## Crystals of space group P3m1 that contain carbon: locating a crystal with a chosen band gap

Target: a band gap of 0.94 eV, within 0.08 eV. Candidates: 8 crystals of space group P3m1 that contain carbon. Method: revPBE in GPAW, one candidate per run. We used structures relaxed with r2SCAN. The mean atomic mass is known for every candidate. It is listed below.

\begin{tabular}{lr}
\hline
candidate & mean atomic mass (u) \\
\hline
Ta2Mo4CN5 & 68.98 \\
ZrSi3Ge2C2 & 43.10 \\
Ta2W4CN5 & 98.28 \\
SiC & 20.05 \\
Si7SnC8 & 25.71 \\
Si7GeC8 & 22.83 \\
HfSiC2 & 57.65 \\
Si7PbC8 & 31.24 \\
\hline
\end{tabular}

Earlier results for crystals of space group P3m1 that contain carbon show that a higher mean atomic mass mostly goes with a smaller band gap. This guides the choice.

We start with SiC. It gives 2.01 eV. This is too high, so a crystal with a higher mean atomic mass is next: HfSiC2, with 57.65 u. It gives 1.00 eV. This crystal matches the target of 0.94 eV. No further candidates are needed.